This section seeks the strain along [010] under uniaxial stress that brings the volume per atom of ZrO2 (Pca2_1) to 11.586 Å³, within 0.020 Å³. The calculations are done with rigid-ion Morse in LAMMPS. Within this work, runs are possible at -3, -1.5, 0, +1.5 and +3 % and at no other settings.

First, 0 % is tried, giving 11.412 Å³.

It is known that stretching a crystal usually gives it more volume. With the present value too low, the next run therefore uses +3 %, which yields 11.575 Å³. Here the tolerance is met, and the search stops after two runs in total.